# Log: volume per atom of CoPtSeO (R3m) as a function of biaxial strain in the (0001) plane

Target for CoPtSeO (R3m): a volume per atom of 13.683 Å³, within 0.020 Å³. I change the biaxial strain in the (0001) plane and calculate each setting with PBEsol in VASP 6.6.1. My runs have to be done at one of -0.8, 0, +0.8 and +1.6 %.

At -0.8 % the result is 13.367 Å³. Result is too low. From physics, stretching a crystal usually gives it more volume. Next I ran +0.8 %, and it gave 13.684 Å³. Close enough to 13.683 Å³. Search done.